The aim is to find, among 11 crystals of space group P6_3mc, one with a maximum zone-centre phonon frequency without LO shift of 714.55 cm⁻¹, give or take 20.00 cm⁻¹. Candidates are calculated one by one with r2SCAN in VASP.

The table below gives the known mean atomic mass of each candidate.

| candidate | mean atomic mass (u) |
|---|---|
| MgS | 28.2 |
| CaAlPO | 28.5 |
| CdS | 72.2 |
| CaAlBiO | 73.0 |
| WC | 97.9 |
| CaAlAsO | 39.5 |
| AlInCO | 42.5 |
| GeC | 42.3 |
| KHgSb | 120.5 |
| HgS | 116.3 |
| SiC | 20.0 |

For crystals of space group P6_3mc, earlier data suggest the mean atomic mass and the maximum zone-centre phonon frequency without LO shift mostly move in opposite directions: a higher mean atomic mass usually means a lower maximum zone-centre phonon frequency without LO shift. This steers the search.

1. The first candidate is SiC, with a maximum zone-centre phonon frequency without LO shift of 927.89 cm⁻¹.
2. Above target. Next is GeC, chosen for its higher mean atomic mass (42.3 u), and it gives 783.26 cm⁻¹.
3. Using a linear estimate, a mean atomic mass of about 52.9 u should hit the target. The best match left is AlInCO, with 42.5 u, and its result is 817.10 cm⁻¹.
4. Here the rule of thumb fails: AlInCO lands further from the target. Mean atomic mass is clearly only part of the picture. The search continues. To lower the result, the next crystal has a higher mean atomic mass: CaAlBiO, 73.0 u, giving 779.68 cm⁻¹.
5. The result is above the target. Moving to a higher mean atomic mass, we try WC (97.9 u), which gives 710.65 cm⁻¹.

This crystal fits the target, and the search ends here.